# Finding the pressure that gives ZnCu2GeSe4 (I-42m) a target lattice parameter a

We look for the pressure that brings the lattice parameter a of ZnCu2GeSe4 (I-42m) to 5.5268 Å, with a tolerance of 0.0030 Å. Each run uses r2SCAN in VASP. For this task, you pick your runs from 0, 0.5, 1 and 2 GPa and from nothing else.

At 0 GPa, the first calculation yields 5.5797 Å.
The current value is too high. From physics we know that pressure usually shortens the lattice parameters, so 0.5 GPa is the sensible next choice. It yields 5.5666 Å.
A linear estimate from the last two runs points to about 2.02 GPa. You take the closest setting, 2 GPa, and get 5.5288 Å.
This lies within the tolerance, so the search stops.